## Finding the strain along [0001] under uniaxial stress at which Al3AsP2 (P3m1) reaches a chosen uniaxial stress

The task in this exercise is to find the strain along [0001] under uniaxial stress that brings the uniaxial stress of Al3AsP2 (P3m1) to 0.730 GPa, to within 0.100 GPa, using PBEsol as implemented in VASP 6.6.1. Calculations are available only at the following settings: -1, -0.5, +0.5 and +1 %.

The first run, at −0.5 %, gives −0.694 GPa. Physics tells us that more stretching needs more tensile stress. With the current value too low, the search moves to +0.5 %, which gives 0.692 GPa. With this result inside the tolerance, the search ends after two runs.